Among 14 crystals of space group R3, the task is to identify a crystal whose mean nearest-neighbour distance equals 1.953 Å within 0.020 Å. Each candidate in turn is calculated with PBE in VASP 6.6.1. The known values of the mean atomic mass for the candidates are collected in the following table.

| candidate | mean atomic mass (u) |
|---|---|
| Cr3FeSi4 | 40.5 |
| Cd2WGeO6 | 57.7 |
| ScFe2BiO6 | 46.2 |
| AlB2N3 | 15.1 |
| InCuGeSnO6 | 46.6 |
| LiNb2AgO6 | 39.7 |
| K2BiSbO6 | 50.5 |
| TiRu2BiO6 | 55.5 |
| CoNi3Ge4 | 65.7 |
| Co3PtSi3Ge | 66.1 |
| Li2ZrTeO6 | 32.9 |
| MnFeBi2O6 | 62.5 |
| BaCo2AsPO8 | 37.6 |
| Ca2TiGeO6 | 29.7 |

Among crystals of space group R3, earlier results show that those with a higher mean atomic mass mostly also have a larger mean nearest-neighbour distance. This trend guided the choice of candidates.

For MnFeBi2O6, the first candidate, the mean nearest-neighbour distance is 2.035 Å.

The value exceeds the target, and the search therefore moves to a lower mean atomic mass. For TiRu2BiO6, with a mean atomic mass of 55.5 u, the result is 2.029 Å.

Since the result lies above the target, the next candidate should have a lower mean atomic mass. This is K2BiSbO6, with 50.5 u, and its calculation gives 2.171 Å.

For K2BiSbO6, the value moved away from the target rather than towards it. The mean atomic mass therefore does not determine the outcome on its own, and the search goes on. With the result too high, BaCo2AsPO8 is chosen next for its lower mean atomic mass of 37.6 u. It gives 1.803 Å.

By a linear estimate from the last two runs, the target lies at a mean atomic mass of about 42.9 u. The calculation for the nearest remaining candidate, Cr3FeSi4 with 40.5 u, gives 2.306 Å.

As this is above the target, the next candidate is LiNb2AgO6, whose mean atomic mass of 39.7 u is lower. Its calculation yields 1.964 Å.

The result agrees with the target of 1.953 Å within the tolerance, and the search among the crystals ends here.